The task is to find the share of Nb replaced by Ti at which Nb6AsP5 (C2) has a lattice parameter c of 7.507 Å, to within 0.001 Å, using calculations with PBE in Quantum ESPRESSO 7.5. Keep in mind that runs are available only at 0, 5.56, 8.33 and 16.67 %, so the answer has to be one of these values.

We begin with a run at 0 %, which gives 7.519 Å.

Since the first run already sat at an end of the range and came out too high, the search can only move the other way. 5.56 % gives 7.507 Å. That meets the target of 7.507 Å: at 5.56 % the value is 7.507 Å, and the search ends after two runs.